PBE calculations in the unnamed plane-wave code, done one candidate at a time, are used to find which of 8 crystals that contain titanium has a minimum direct gap within 0.04 eV of 1.88 eV.

Earlier calculations provide the volume per atom of all candidates, listed here.

```
candidate,structure,volume per atom (Å³)
BaTiO3,P4mm,13.35
CaTiO3,cubic perovskite,11.70
TiO2,anatase,11.67
PbTiO3,P4mm,14.10
PbTiO3,cubic perovskite,12.48
SrTiO3,cubic perovskite,12.20
TiO2,rutile,10.65
BaTiO3,Amm2,13.40
```

For crystals that contain titanium, earlier results suggest that the minimum direct gap is mostly larger where the volume per atom is larger. We use this as a guide.

First, TiO2 (anatase) is calculated, with a result of 2.43 eV. Because the last result is too high, the next choice is TiO2 (rutile), a crystal with a smaller volume per atom (10.65 Å³). It gives 1.86 eV. This crystal meets the target within the tolerance, and no further candidates need to be checked.